The question is which of 10 crystals that contain titanium has a maximum zone-centre phonon frequency without LO shift of 932.80 cm⁻¹, within 20.00 cm⁻¹. The maximum zone-centre phonon frequency without LO shift is calculated with SevenNet-l3i5 in SevenNet, for one candidate at a time. The table below lists the mean atomic mass of each candidate. These values are already known.

| candidate | structure | mean atomic mass (u) |
|---|---|---|
| Ti2MnRu | P4/mmm | 62.94 |
| Mg2HfTiO6 | Fm-3m | 37.10 |
| TiRuPb2O6 | I4/m | 65.93 |
| TiPbSeO2 | P4/mmm | 73.21 |
| Ti2PBr | P-6m2 | 51.65 |
| Ti2CdGeO6 | R3 | 37.68 |
| TiNbC | P3m1 | 50.93 |
| Hf2TiVO8 | Pmm2 | 48.65 |
| HfTi3S8 | Cm | 48.21 |
| ZrTiW2Si4 | Pmm2 | 77.39 |

The choice is guided by earlier results. For crystals that contain titanium, those with a higher mean atomic mass mostly show a lower maximum zone-centre phonon frequency without LO shift. The first candidate is TiRuPb2O6. Its maximum zone-centre phonon frequency without LO shift comes out as 759.26 cm⁻¹. This lies below the target. A crystal with a lower mean atomic mass is tried next: TiNbC, at 50.93 u. The result is 577.11 cm⁻¹. The value for TiNbC does not follow the rule of thumb. It moved away from the target. Other factors besides the mean atomic mass matter. The search continues. To raise the result, a crystal with a lower mean atomic mass is selected: Mg2HfTiO6 (37.10 u). Its calculation yields 926.50 cm⁻¹. That matches the target. No further crystal needs to be checked.